We want to know at which strain along [110] under uniaxial stress the band gap of ZrSO (P4/nmm) reaches 1.595 eV, within 0.006 eV. We answer this with G0W0@PBE calculations in VASP 6.6.1. The crystal structures used here had been relaxed beforehand with PBEsol. Runs are available at 0, +1, +2 and +3 % and at no other settings.

A first calculation at +3 % returns 1.613 eV. With the first run at a limit of the range and its value too high, the remaining choices all lie on one side. The run at +1 % yields 1.556 eV. Fitting a straight line through the last two runs, we expect the target near +2.4 %. The closest setting available is +2 %, and there the result is 1.585 eV. Since +2 % and +3 % are neighbours among the available settings and the target of 1.595 eV lies between their results, there is nothing further to try. Neither result is within the tolerance. The nearer one belongs to +2 %, at 1.585 eV. Interpolating linearly between them, the target would be met at roughly +2.4 %.